Here we search for an effective electron mass of 0.074 mₑ, within 0.010 mₑ, among 13 crystals that contain arsenic. Candidates are calculated one at a time with HSE06 in the unnamed code.

Earlier calculations give the band gap of each candidate, listed in the table below.

| candidate | band gap (eV) |
|---|---|
| MgBePb2As4 (I-4) | 0.378 |
| Cd2Ge2AsP3 (C2) | 1.355 |
| Cd2Ge2As3P (C2) | 0.743 |
| Al3AgAsPTe2 (I2_12_12_1) | 1.367 |
| Al3AgAs2Te2 (P-4m2) | 1.573 |
| AlIn5As3P3 (P3m1) | 1.087 |
| AlGa3As2P2 (P-1) | 1.071 |
| Al3AgAs2Se2 (P-4m2) | 2.059 |
| Al5Ga3As4P4 (Cm) | 1.091 |
| Ga3CuAs2Se2 (P-4m2) | 0.945 |
| MgSiAs2 (I-42d) | 1.815 |
| Sc3AgAs2Se2 (P-4m2) | 1.942 |
| Al6Ag2AsP3Te4 (Fmm2) | 1.302 |

For crystals that contain arsenic, a larger band gap mostly goes with a larger effective electron mass, according to earlier results. This helps us decide which candidate to try.

1. First we calculate MgSiAs2 and obtain 0.335 mₑ.
2. The result is above the target. We therefore pick a crystal with a smaller band gap, Al3AgAsPTe2 (1.367 eV), and get 0.383 mₑ.
3. This goes against the rule of thumb: Al3AgAsPTe2 takes us further from the target. Clearly the band gap is not the only factor, and the search goes on. Since we are above the target, we move to a smaller band gap and try Ga3CuAs2Se2, with a band gap of 0.945 eV. This gives 0.079 mₑ.

That meets the target of 0.074 mₑ within the tolerance, so this is the crystal we wanted.